Using PBE in SIESTA, candidates from 15 crystals that contain barium are calculated one after another until one has a band gap of 2.077 eV, within 0.100 eV.

Known formation energy of the candidates, from earlier calculations, is listed below.

| candidate | structure | formation energy (eV/atom) |
|---|---|---|
| BaSrZrPbO6 | F-43m | -2.60 |
| BaLi2SnSe4 | P-42_1m | -1.00 |
| BaHgO2 | R-3m | -1.71 |
| BaTiAl4Au4 | P4mm | -0.41 |
| Ba3CaP2O | P4/mmm | -1.36 |
| BaLi10La | Pmmm | 0.09 |
| BaPtSi | P2_13 | -1.01 |
| Ba2NbSnO6 | Pmm2 | -2.60 |
| BaHfAl2O6 | P4/mmm | -2.88 |
| BaSrIn2O5 | Cm | -2.22 |
| BaNi2P2 | I4/mmm | -0.84 |
| Ba3Nb2O8 | R-3m | -3.01 |
| Ba2Hf3PbO9 | P4/mmm | -3.18 |
| BaTi2SnO6 | P4/mmm | -2.77 |
| BaSr3In4O10 | P1 | -2.23 |

The choice is guided by earlier results for crystals that contain barium: where the formation energy is higher, the band gap is mostly smaller. First: BaTi2SnO6, with a band gap of 1.504 eV. Too low, so next is Ba2Hf3PbO9, with its lower formation energy (-3.18 eV/atom). It comes out at 3.330 eV. Joining the last two results by a straight line points to a formation energy of about -2.90 eV/atom. Among the rest, BaHfAl2O6, at -2.88 eV/atom, is closest. Its result is 2.031 eV. That matches the target of 2.077 eV, so this is the crystal sought. The search ends after three runs.